A crystal with a chosen transverse speed of sound among crystals of three elements

Among 15 crystals of three elements, which one has a transverse speed of sound of 1.79 km/s to within 0.07 km/s? I find out by calculating candidates one by one with PET-OMAD-S, in UPET.

From earlier calculations, the candidates have the mean nearest-neighbour distances shown here.

| candidate | structure | mean nearest-neighbour distance (Å) |
|---|---|---|
| Y3InC | Pm-3m | 2.63 |
| Na2AgSn | F-43m | 3.04 |
| Ca2As5P | Cm | 2.53 |
| Al2AsN | P3m1 | 2.05 |
| LiNbO3 | Cmcm | 1.90 |
| RbLi3I4 | Pm-3m | 3.24 |
| Sn2SbCl | P-6m2 | 3.07 |
| NaAg3Cl4 | Pm-3m | 2.74 |
| MgBeTe4 | P2_1/c | 2.68 |
| NaScSe2 | R-3m | 2.77 |
| Al4Ru3Os | Im-3m | 2.58 |
| Ba3PbTe4 | Pm-3m | 3.42 |
| TiNbIr6 | P-6m2 | 2.71 |
| Ti4NbN5 | R-3m | 2.11 |
| Zn3HgSe4 | P3m1 | 2.46 |

For crystals of three elements, earlier results show that a lower transverse speed of sound mostly comes with a larger mean nearest-neighbour distance. This guides my choice among the candidates. For Al2AsN, the first candidate, the result is 2.90 km/s. That is too high, so I turn to a crystal with a larger mean nearest-neighbour distance: Ca2As5P, whose mean nearest-neighbour distance is 2.53 Å. It gives 2.47 km/s. From the last two results, a straight line points to a mean nearest-neighbour distance of about 3.29 Å. I take RbLi3I4, whose mean nearest-neighbour distance of 3.24 Å is the closest remaining, and get 1.54 km/s. On a straight line through the last two results the target lies at a mean nearest-neighbour distance of about 3.05 Å, so I go to Na2AgSn, which comes nearest among the rest at 3.04 Å. It yields 1.75 km/s. With this result the crystal matches the target, and I stop.